Calculations with PBEsol in Quantum ESPRESSO 7.5 are used to find the pressure at which the lattice parameter a of Zr3GaMo3Sn (R3) equals 7.43 Å to within 0.01 Å. The available settings are limited to 0, 3, 6, 9 and 12 GPa, and no runs are possible in between.

At 12 GPa, the first calculation yields 7.26 Å. The result so far is too low, and pressure usually shortens the lattice parameters. On that basis the search continues with 6 GPa, which returns 7.34 Å.

By a linear estimate the target lies at about -0.7 GPa. The nearest setting, 0 GPa, is run next and gives 7.43 Å. This is within tolerance of the target, and the search ends.

For reference, the following table gives every run made so far, in chronological order.

```json
[
  {"pressure (GPa)": 12, "a (Å)": 7.26},
  {"pressure (GPa)": 6, "a (Å)": 7.34},
  {"pressure (GPa)": 0, "a (Å)": 7.43}
]
```